# Setting the minimum optical phonon frequency of AlPO4 (I-4) by strain along [110] under uniaxial stress

This search finds the strain along [110] under uniaxial stress that gives AlPO4 (I-4) a minimum optical phonon frequency of 100 cm⁻¹, within 1 cm⁻¹. Each run is a MACE-MPA-0 calculation in MACE 0.3.16. The accessible settings are limited to -1.2, 0, +1.2 and +2.4 %.

Run one, at −1.2 %: 110 cm⁻¹. Starting from an end of the range gave a value that was too high. All remaining settings lie on one side, and 0 % is next. The result is 107 cm⁻¹. By a linear estimate the target lies at about +2.8 %. The run at +2.4 %, the nearest setting, gives 94 cm⁻¹. A straight line through the last two runs reaches the target at about +1.3 %. The nearest available setting, +1.2 %, gives 101 cm⁻¹. This matches the target within the tolerance. The search ends here, after four runs.

The runs, in the order performed, are as follows.

```json
[
  {"strain (%)": -1.2, "min. optical phonon at Γ (cm⁻¹)": 110},
  {"strain (%)": 0, "min. optical phonon at Γ (cm⁻¹)": 107},
  {"strain (%)": 2.4, "min. optical phonon at Γ (cm⁻¹)": 94},
  {"strain (%)": 1.2, "min. optical phonon at Γ (cm⁻¹)": 101}
]
```